### Finding the strain along [1-100] under uniaxial stress that gives Ge3N4 (P6_3/m) a target minimum direct gap

The target is a minimum direct gap of 3.886 eV for Ge3N4 (P6_3/m), with a tolerance of 0.008 eV. We vary the strain along [1-100] under uniaxial stress and compute each setting with B3LYP in VASP. The structures come from a prior relaxation with PBEsol. The setup permits runs at 0, +0.75, +1.5 and +2.25 %. No intermediate or further settings enter the calculation.

We start at 0 % and obtain 4.046 eV.

With the first setting at the edge of the range and its value too high, the search has only one direction to go. It proceeds to +1.5 %, which gives 3.946 eV.

The last two runs define a line that meets the target at roughly +2.40 %. We take the nearest setting, +2.25 %, and get 3.885 eV.

With this result inside the tolerance around the target of 3.886 eV, the search concludes after three runs.

The following table records each run in the sequence in which it takes place.

| strain (%) | minimum direct gap (eV) |
|---|---|
| 0 | 4.046 |
| 1.5 | 3.946 |
| 2.25 | 3.885 |